### The minimum direct gap of HfO2 (P2_1/c) as a function of biaxial strain in the (001) plane

For HfO2 (P2_1/c), we seek the biaxial strain in the (001) plane at which the minimum direct gap comes to 4.01 eV within 0.01 eV, using PW91 calculations in SIESTA 5.4.2. Calculations are available only at -2, -1, 0, +1 and +2 %, so the answer must be chosen from these settings.

The search begins at −2 % with a value of 4.18 eV.

The value from the first run, made at a limiting setting, exceeds the target. The search therefore continues on the only side left, where 0 % gives 4.01 eV.

The result is within the tolerance, which ends the search after two runs.